This search looks among 15 crystals of space group Cm for an effective electron mass of 0.203 mₑ, within 0.010 mₑ, calculating one candidate at a time with LDA in GPAW 26.7.0. The crystal structures had been relaxed with r2SCAN before these calculations.

For the candidates, earlier calculations provide the band gap listed here.

```
candidate        band gap (eV)
Zn3HgSe2S2                 0.5
Cd3HgS4                    0.4
Al8AsP7                    1.4
Al3GaIn2Sb2As4             0.3
Ga3AsP2                    1.0
Zn2Cd9HgS12                0.8
GaIn3Te2S4                 1.4
Hf2GeSnO8                  2.5
Mg2SiSnO6                  2.1
Ga4As3F3                   0.6
Zn4Be2Cd3Hg3S12            0.6
Al2GaCd3As3Se3             0.6
Al2Ga4SbAs3P2              0.4
Al6SbAs3P2                 1.0
Mg3Zn2CdTe6                1.4
```

Guiding the choice here is a trend from earlier results for crystals of space group Cm, in which a larger band gap mostly comes with a larger effective electron mass.

For the first candidate, Zn2Cd9HgS12, the result is 0.098 mₑ.

GaIn3Te2S4 follows, as its band gap of 1.4 eV is larger and the last result was too low. The result is 0.202 mₑ.

This is within the tolerance of the target, so this crystal is the one sought.